# Finding the biaxial strain in the (001) plane that gives W2MoO9 (Cmmm) the wanted density

Using PW91 in SIESTA, I search for the biaxial strain in the (001) plane at which the density of W2MoO9 (Cmmm) equals 5.567 g/cm³, within 0.020 g/cm³. I can only run the calculation at the following settings: -1.6, -0.8, 0, +0.8 and +1.6 %.

I begin at 0 %, which gives 5.473 g/cm³.

My result is too low at this point. Since stretching a crystal usually lowers its density, the next setting should be −0.8 %. It gives 5.557 g/cm³.

With this I have reached 5.567 g/cm³ within the tolerance, after two runs in all.